At which strain along [110] under uniaxial stress does the volume per atom of PbS (rock salt) reach 27.322 Å³, within 0.030 Å³? Calculations with rVV10 in the unnamed code answer this. Runs are possible only at -1.5, 0, +1.5 and +3 %.

The search begins at 0 %, with a result of 27.384 Å³. So far the result is too high. Because stretching a crystal usually gives it more volume, the search turns to -1.5 %. The run there gives 27.232 Å³. No setting meets the tolerance. The neighbouring settings -1.5 % and 0 % bracket the target of 27.322 Å³, but neither result lies close enough. Closest is 0 %, at 27.384 Å³. A straight line between the two results reaches the target at about -0.6 %.